### A search over the pressure for a target Fermi velocity of NiSi2 (fluorite)

For NiSi2 (fluorite), the Fermi velocity depends on the pressure. The aim is a Fermi velocity of 6.729 ×10⁵ m/s, within 0.009 ×10⁵ m/s. We calculate it with PBE in VASP. Only the settings 0, 1.5, 3 and 4.5 GPa can be computed. Values between them are not available.

We begin at 0 GPa. The result is 6.909 ×10⁵ m/s.

The value from the first run is too high. That run used the outermost setting, so nothing lies further in that direction. We therefore turn to 3 GPa, and obtain 6.798 ×10⁵ m/s.

On a linear estimate, the target lies at about 4.9 GPa. The nearest setting we can use is 4.5 GPa. There the value is 6.727 ×10⁵ m/s.

The target of 6.729 ×10⁵ m/s is thus met. The search required three runs.